# Tuning the band gap of Al5GaN6 (P31m) through the strain along [1-100] under uniaxial stress

This section searches for the strain along [1-100] under uniaxial stress at which Al5GaN6 (P31m) has a band gap of 4.218 eV, within 0.007 eV. The runs use SCAN in GPAW. These calculations start from structures that had already been relaxed with PBE. The data set covers -1, -0.5, 0, +0.5 and +1 % and no intermediate settings.

The search opens with a run at −0.5 %, which gives 4.275 eV. Too high so far. A single point cannot tell which way the value moves, so another run is made at −1 %, giving 4.310 eV. A linear estimate from the previous two runs gives about +0.31 %. Next comes +0.5 %, the nearest available setting, with 4.203 eV. The target lies between the results at −0.5 % and +0.5 %, so the next run is at 0 %, between the two. It gives 4.239 eV. No setting meets the tolerance. The target of 4.218 eV lies between the results for 0 % and +0.5 %, which are neighbouring settings, but neither is close enough. The closer one is +0.5 %, with 4.203 eV. A straight line between the two results reaches the target at about +0.29 %.